Here the target is a lattice parameter b of 12.09 Å for Ga2BP3 (Cc), within 0.07 Å, and the quantity we vary is the share of P replaced by Sb. Calculations are done with LDA in the unnamed plane-wave code. Keep in mind that calculations are available only at 0, 33.3, 50, 83.3 and 100 %, so the answer has to be one of these settings.

Starting at 50 %, we find 11.63 Å. The value is below the target. With only one point we cannot yet tell the direction, so we try 0 %, which gives 10.85 Å. A linear estimate from the last two points puts the target near 79 %. We take the closest setting, 83.3 %, and obtain 12.06 Å. That is close enough to the target of 12.09 Å, and the search ends after three runs.